Exercise: at which share of S replaced by Se does the mean nearest-neighbour distance of YS (rock salt) reach 2.75 Å, within 0.01 Å? We answer this with calculations using PBEsol in VASP 6.6.1. A calculation is possible at 0, 25, 50, 75 and 100 %, but at no other setting.

Start with 75 %. The calculation returns 2.82 Å.

We are too high, but one run cannot show the way. The next run is at 100 %. It gives 2.85 Å.

The last two runs define a straight line. On it, the target lies at roughly 17 %. The closest setting we can use is 25 %, which gives 2.76 Å.

That is within the tolerance, and no further run is needed.